## Choosing among crystals of three elements by band gap

Which of 13 crystals of three elements has a band gap of 0.833 eV, to within 0.100 eV? The band gap is calculated for one candidate at a time, with B3LYP in the unnamed plane-wave code. Before these calculations, all structures were relaxed using PBEsol.

We already know the mean atomic mass of all the candidates. The values are listed below.

```
candidate  structure  mean atomic mass (u)
TiSi3O8         Cmmm                 21.68
W2MoO9          Cmmm                 50.64
NaCoO2          R-3m                 28.48
ZnCoTe2        P-4m2                 94.88
NbSbS4           I-4                 57.15
Sn2SeS3         R-3m                 68.76
Ge2N2O        Cmc2_1                 37.85
MgZn3S4         P3m1                 43.59
ScGaN2          R-3m                 35.67
NbAsS4           I-4                 49.34
Sc3In2N5        C2/m                 43.45
CdHg4S5        I-4m2                107.51
TaNbN2            Cm                 75.47
```

Among crystals of three elements, a higher mean atomic mass has mostly gone with a smaller band gap in earlier results. This helps us decide which candidate to try.

The search begins with Sn2SeS3, for which the result is 1.806 eV. To bring the value down, we pick a crystal with a higher mean atomic mass: ZnCoTe2, at 94.88 u. This gives 2.206 eV. The rule of thumb fails here: ZnCoTe2 lies further from the target than before. The mean atomic mass is not all that counts, and the search continues. Since the value is too high, we try CdHg4S5, whose mean atomic mass is higher at 107.51 u. The result is 0.882 eV. As this falls within the tolerance, the search ends with this crystal, after three runs in total.